We have 11 crystals that contain sodium. We want one with a maximum zone-centre phonon frequency without LO shift of 825.66 cm⁻¹, give or take 20.00 cm⁻¹. Each candidate is calculated separately with SevenNet-l3i5 in SevenNet.

The next table shows one known value per candidate. It is the mean nearest-neighbour distance, taken from earlier calculations.

| candidate | structure | mean nearest-neighbour distance (Å) |
|---|---|---|
| Na2LiCuSe2 | P-6m2 | 2.66 |
| NaLiTe2 | P3m1 | 2.95 |
| Na4IrRuO6 | C2 | 2.13 |
| NaLaHf2O6 | I-42m | 2.18 |
| Na6Te2ClO8F | Fm-3m | 2.09 |
| NaAg2 | cubic Laves | 3.01 |
| K2Na3F5 | R-3m | 2.46 |
| NaLaZr2O6 | P4/mmm | 2.24 |
| NaZnCO3F | P-6m2 | 1.66 |
| Na3Ga2In3N6 | P-6 | 2.05 |
| KNa2AsO4 | I-42m | 2.02 |

Here is a useful pattern from earlier results. Among crystals that contain sodium, the maximum zone-centre phonon frequency without LO shift is mostly lower when the mean nearest-neighbour distance is larger. This guides the search.

First we calculate Na3Ga2In3N6. The result is 562.53 cm⁻¹.

This result is too low. So we pick a crystal with a smaller mean nearest-neighbour distance. We choose NaZnCO3F, whose mean nearest-neighbour distance is 1.66 Å. It gives 1435.21 cm⁻¹.

By a straight line through the last two points, the target lies near 1.93 Å in mean nearest-neighbour distance. KNa2AsO4 (2.02 Å) is nearest and gives 754.53 cm⁻¹.

This search ends without finding the wanted crystal. The results so far narrow the mean nearest-neighbour distance down to a range. The search rule narrows it in the same way. That range runs from 1.66 Å to 2.02 Å. No untried candidate has a mean nearest-neighbour distance inside it. The closest we came was KNa2AsO4, at 754.53 cm⁻¹.